Which strain along [0001] under uniaxial stress gives BP (wurtzite) a minimum direct gap of 3.67 eV, to within 0.01 eV? Calculations with G0W0@r2SCAN in VASP 6.6.1 are used to find out. These calculations start from structures relaxed with r2SCAN. Consider only -3.6, -2.4, -1.2 and 0 %, since runs at any other setting are not possible here.

At 0 %, the calculation yields 3.75 eV.

At the outermost setting the value is too high. The remaining candidates all lie on one side, and the next is -1.2 %. This run gives 3.67 eV.

This lies within the tolerance, and the search ends.